The aim of this part is to find the biaxial strain in the (11-20) plane at which the density of Nb4V2C3N3 (P3m1) reaches 7.09 g/cm³, to within 0.01 g/cm³, using PET-OMat-S calculations in UPET. Only the settings 0, +1, +2 and +3 % were available for the runs.

The search begins at 0 %, where the result is 7.25 g/cm³. It is known that stretching a crystal usually lowers its density. As the current value was too high, this pointed towards +1 %, and that run returned 7.17 g/cm³.

A straight line through the last two runs reaches the target at about +2.0 %, so the next run was made at the nearest available setting, +2 %, which gives 7.09 g/cm³. This value is sufficiently close to the target, and so no further runs were needed.